# Finding the pressure that gives YCuO2 (P6_3/mmc) a chosen change in volume per atom

Which pressure brings the change in volume per atom of YCuO2 (P6_3/mmc) to -7.35 %, give or take 0.30 %? Runs with PET-OMAD-S in UPET 0.3.1 settle it. The available runs cover 3, 6, 9 and 12 GPa and nothing in between.

A first run at 12 GPa returns -8.13 %. With the first run at an extreme setting already falling short, the search can move in one direction only. It continues with 6 GPa and obtains -4.46 %. The results at 6 GPa and 12 GPa bracket the target. A run at 9 GPa, between them, yields -6.39 %. The search ends without a match. The target, -7.35 %, falls between the results for 9 GPa and 12 GPa, two adjacent settings, yet both miss it by more than the tolerance. The nearest result is -8.13 %, from 12 GPa. Drawing a straight line between the two results puts the target at roughly 10.7 GPa.

For reference, the runs appear below in the sequence in which they were made.

```json
[
  {"pressure (GPa)": 12, "change in volume (%)": -8.13},
  {"pressure (GPa)": 6, "change in volume (%)": -4.46},
  {"pressure (GPa)": 9, "change in volume (%)": -6.39}
]
```